This part records a search among 13 crystals that contain tungsten for a bulk modulus of 64.9 GPa, within 1.0 GPa. Each candidate was calculated on its own with PBE+D3(BJ) in GPAW. The table below lists the formation energy of each candidate, taken from earlier calculations.

| candidate | structure | formation energy (eV/atom) |
|---|---|---|
| W2TeS3 | Pmc2_1 | -0.721 |
| WMo3S8 | P-6m2 | -1.005 |
| WSeS | P-6m2 | -0.752 |
| WSeS | P6_3mc | -0.759 |
| WSe2 | P6_3/mmc | -0.562 |
| WMoO4 | P-6m2 | -1.896 |
| W3MoTe2Se6 | Pmm2 | -0.460 |
| Cu2WSe2S2 | Fmm2 | -0.347 |
| WMoSe3S | Cm | -0.716 |
| WMoS4 | P-6m2 | -0.992 |
| Au2WS4 | P-42m | -0.216 |
| WS2 | R3m | -0.964 |
| Cu2WSe2S2 | P2 | -0.335 |

Among crystals that contain tungsten, the earlier calculations mostly pair a higher formation energy with a lower bulk modulus. I applied this rule only to crystals that contain tungsten when choosing the next candidate.

The search began with WMoSe3S, which gave a bulk modulus of 58.8 GPa. The result was below the target, so the next run was WSeS (P6_3mc), with its lower formation energy of -0.759 eV/atom. It gave 62.2 GPa. The value lies below the target, so I went on to WS2, whose formation energy is lower (-0.964 eV/atom). It gave 65.8 GPa. With this result within the tolerance, the search is over after three runs, and this is the crystal I was after.